# Finding a target density for SiO2 (P6_3/mmc) by varying the share of Si replaced by Sn

At which share of Si replaced by Sn does the density of SiO2 (P6_3/mmc) reach 2.364 g/cm³, within 0.050 g/cm³? We answer this with calculations using MS2 in VASP. Runs are available at 0, 25, 50, 75 and 100 % and at no other settings.

Our starting point is 0 %, which gives 1.971 g/cm³. The value from the first run, made at the end of the range, is too low. The remaining settings all lie on one side, so 50 % comes next. It yields 2.613 g/cm³. A linear estimate from the last two runs points to about 31 %. The nearest setting available is 25 %, and there the result is 2.368 g/cm³. That is within the tolerance, and no further runs are needed.